Among 10 crystals of space group Amm2, we look for one whose effective hole mass equals 0.652 mₑ, within 0.090 mₑ, calculating one candidate after another with PBEsol in VASP.

From earlier calculations, the minimum direct gap of every candidate is already known:

```
candidate  minimum direct gap (eV)
AlInB2P4                       0.3
Zn3HgTe4                       0.5
ScTaSn2O6                      2.4
CsRbAu2O4                      1.9
Zr2HfSnO8                      3.0
CsNbO3                         4.2
HfTiPb2S6                      0.9
NaLiB2H8                       6.5
Ga3AlAs4                       0.6
Li4CrMoO8                      2.9
```

The search draws on earlier results for crystals of space group Amm2, which show that a larger minimum direct gap mostly comes with a larger effective hole mass.

A calculation on Zr2HfSnO8 opens the search and returns 1.512 mₑ. To bring the result down toward the target, we choose a smaller minimum direct gap: HfTiPb2S6 with 0.9 eV, giving 0.590 mₑ. With this result, the crystal matches the target, and the search finishes.